**Finding the strain along [0001] under uniaxial stress that gives W2Mo2Te5Se3 (P3m1) a target band gap**

The goal is a band gap of 0.352 eV, within 0.010 eV, for W2Mo2Te5Se3 (P3m1), and the setting we vary is the strain along [0001] under uniaxial stress. All runs use rev-vdW-DF2 in Quantum ESPRESSO. The calculations can only be carried out at -2, -1, 0, +1 and +2 %, so the answer has to come from among these settings.

At 0 %, the first calculation yields 0.380 eV. That is above the target. To see which way the value moves, we also ran at -2 % and obtained 0.311 eV. Drawing a straight line through the last two results puts the target near -0.8 %, so we run at -1 %, the closest setting available, and get 0.376 eV. The target of 0.352 eV lies between the results for -2 % and -1 %, two neighbouring settings, and neither is close enough to count. The search therefore ends with -1 % as the closest setting, at 0.376 eV. Linear interpolation between the two results suggests the target would be reached at about -1.4 %.